### Screening crystals of four elements for a wanted value of the minimum direct gap

Out of 10 crystals of four elements we seek one whose minimum direct gap is 3.29 eV to within 0.20 eV, computing the minimum direct gap for one candidate at a time with M06-SX in VASP. The geometries come from a prior relaxation with HSE06, a method other than the one used for the properties.

Known values of the mean atomic mass for the candidates are as follows.

\begin{tabular}{lrr}
\hline
candidate & structure & mean atomic mass (u) \\
\hline
Cd5HgSe2S4 & P3m1 & 87.4 \\
NaAlHg2S4 & I-42m & 72.4 \\
LuScAs2O8 & I-4m2 & 41.5 \\
Zn2GaPN4 & I-4 & 35.9 \\
LuScTa2O8 & I-4m2 & 59.2 \\
LuScV2O8 & I-4m2 & 37.5 \\
Sc2AlInN4 & P4mm & 36.0 \\
AlAuHg2S4 & I-42m & 94.2 \\
HgPb5Se2S4 & P-6m2 & 126.9 \\
ZnSnAsP & I2\_12\_12\_1 & 72.5 \\
\hline
\end{tabular}

Earlier results for crystals of four elements show that those with a higher mean atomic mass mostly have a smaller minimum direct gap. This guides the choice of the next candidate.

LuScAs2O8 is calculated first, and its minimum direct gap is 6.63 eV.

The value is too high, so the search turns to a higher mean atomic mass: Cd5HgSe2S4, at 87.4 u, gives 1.38 eV.

A straight line through the last two results puts the target at a mean atomic mass of about 70.7 u. Of the remaining candidates, NaAlHg2S4 comes nearest (72.4 u), and it gives 2.30 eV.

Assuming a linear relation through the last two results, the target corresponds to a mean atomic mass of about 56.3 u. The remaining candidate closest to this is LuScTa2O8, with a mean atomic mass of 59.2 u, and it yields 6.28 eV.

The search ends here without a match. From the results so far and the rule that guided the search, the wanted crystal should have a mean atomic mass between 59.2 u and 72.4 u, but none of the untried candidates falls in that range. The closest result was that of NaAlHg2S4, with 2.30 eV.